Finding a target band gap among crystals that contain arsenic

Among 10 crystals that contain arsenic, we look for one with a band gap of 0.78 eV, within 0.06 eV. We calculate candidates one by one with PW91 in FLEUR MaX-R8.1. The structures come from an earlier relaxation with PBEsol. Below we list the mean atomic mass of the candidates, known beforehand.

| candidate | structure | mean atomic mass (u) |
|---|---|---|
| Zn4HgAs3 | P4/mmm | 85.9 |
| AlBSbAs | R3m | 58.6 |
| Ga3As2P | P3m1 | 65.0 |
| Al2AsP | P3m1 | 40.0 |
| In3As2P | P3m1 | 87.5 |
| InAs | rock salt | 94.9 |
| Al3As2P | P3m1 | 43.6 |
| TaAs2 | C2/m | 110.3 |
| ZnSiAs2 | I-42d | 60.8 |
| KSn2AsBr2 | P-6m2 | 85.2 |

Earlier results on crystals that contain arsenic point to a trend: where the mean atomic mass is higher, the band gap is mostly smaller. This trend guides the choice.

1. The first candidate is Al3As2P. It gives 1.40 eV.
2. Too high. A higher mean atomic mass should help, so we try ZnSiAs2 (60.8 u) and get 1.11 eV.
3. A straight line through the last two results puts the target at a mean atomic mass of about 80.4 u. Of the candidates left, KSn2AsBr2 comes nearest (85.2 u), and it gives 0.00 eV.
4. Joining the last two results with a straight line, we expect the target near a mean atomic mass of 68.1 u. The nearest candidate left is Ga3As2P, with 65.0 u. It yields 0.79 eV.

The result lies within the tolerance of the target, which makes this the crystal we seek.